For GaInO3 (R-3), we look for the biaxial strain in the (0001) plane giving an in-plane stress of 2.8 GPa, accepting results within 0.6 GPa. The calculations use MACE-MPA-0 in MACE. Only the settings -1.6, -0.8, +0.8 and +1.6 % are available for runs in this workflow.

Starting at -1.6 % gives a value of -5.8 GPa. Because more stretching needs more tensile stress and the current value is too low, the workflow selects -0.8 % as the next setting. It returns -2.8 GPa. The last two runs, joined by a straight line, point to about +0.69 %. Running at the nearest available setting, +0.8 %, gives 2.7 GPa. That is within the tolerance of the target value, and no further runs are needed.